Among 13 films that contain titanium, one with a density of states near the Fermi level of 1.40 states/eV per atom within 0.02 states/eV per atom is searched for. Each candidate is calculated in turn with PBEsol using Quantum ESPRESSO 7.5. The table below lists the mean nearest-neighbour distance of every candidate, as obtained in earlier calculations.

| candidate | crystal structure | film | mean nearest-neighbour distance (Å) |
|---|---|---|---|
| TiNi4W(100) | C2/m | 3.9 Å | 2.54 |
| HfTiN2(110) | P4/mmm | 6.6 Å | 2.12 |
| TiWSi2(100) | Imm2 | 9.3 Å | 2.51 |
| Ti3CN2(010) | C2/c | 13.5 Å | 2.06 |
| HfTiCrN3(110) | I4mm | 8.6 Å | 2.02 |
| Ti2AlCo4Ag(100) | Cmmm | 6.0 Å | 2.41 |
| TiTaSiC(11-20) | – | 7 Å, C at the surface | 2.18 |
| Ti2AlPt2Si3(010) | – | 11 Å, Al at the surface | 2.50 |
| TiB2(11-20) | P6/mmm | 9.1 Å | 1.93 |
| TiCoO3(0001) | R-3 | 18.4 Å | 1.89 |
| HfTiSi4(010) | Amm2 | 7.2 Å | 2.49 |
| TiFeRu2(110) | – | 9 Å, Fe at the surface | 2.51 |
| HfTiN(010) | Cmmm | 15.0 Å | 2.12 |

The choice is guided by a trend seen in earlier results for films that contain titanium: the mean nearest-neighbour distance and the density of states near the Fermi level mostly rise together.

1. A density of states near the Fermi level of 0.75 states/eV per atom is obtained for Ti2AlPt2Si3(010), the first candidate.
2. This is too low, so a crystal with a larger mean nearest-neighbour distance is taken next: TiWSi2(100), with 2.51 Å. It gives 0.53 states/eV per atom.
3. Contrary to the rule of thumb, TiWSi2(100) lies further from the target, which shows that the mean nearest-neighbour distance alone does not decide. The search goes on. Since the value is too low, TiNi4W(100) is calculated next for its larger mean nearest-neighbour distance of 2.54 Å. The result is 1.39 states/eV per atom.

This crystal is therefore the one that was sought, and the search ends.